# Locating a target value of elastic constant C12 among crystals that contain potassium

We sought, among 16 crystals that contain potassium, a crystal with an elastic constant C12 of 37.6 GPa, within 3.0 GPa. The elastic constant C12 was calculated for one candidate at a time with PBE in SIESTA 5.4.2.

Each candidate's volume per atom is already known from earlier calculations, and the values are tabulated as follows.

```
candidate,structure,volume per atom (Å³)
K4SnTe4,P-43m,42.796
RbKH2,R-3m,25.549
KSbO3,R-3,16.493
KNbO3,cubic perovskite,13.086
KNaH2,P4/mmm,19.121
KTlCl2,P-3m1,32.600
KTaO3,cubic perovskite,13.004
K2O,antifluorite,22.257
KNiF3,cubic perovskite,13.415
KPdF3,cubic perovskite,15.721
K5ICl4,P4/mmm,34.490
KNbS3,R3m,24.078
KNbSO2,P4mm,18.866
KH,rock salt,23.215
KLi2AuO2,I4mm,14.923
KCoF3,cubic perovskite,13.688
```

Earlier results for crystals that contain potassium show that those with a larger volume per atom mostly have a lower elastic constant C12, and this trend was used to guide the choice of candidates.

We began with KTlCl2, obtaining an elastic constant C12 of 17.6 GPa. As the result falls short of the target, we turned to RbKH2, whose volume per atom is smaller (25.549 Å³). The calculated value is 6.9 GPa. That RbKH2 lies further from the target than expected shows that the volume per atom is not all that matters. Being below the target, this result points to a smaller volume per atom. KPdF3, with 15.721 Å³, was therefore calculated next and gives 48.0 GPa. The last two results, connected by a straight line, point to a volume per atom of around 18.208 Å³. Of those remaining, KNbSO2 lies nearest at 18.866 Å³ and yields 74.5 GPa. The calculation for KNbSO2 runs counter to the rule of thumb, indicating that factors other than the volume per atom also play a role. As the result exceeds the target, we turned to KNbS3, whose volume per atom is larger (24.078 Å³). The calculated value is 35.9 GPa. The target of 37.6 GPa is met by KNbS3, at 35.9 GPa, after five runs in total.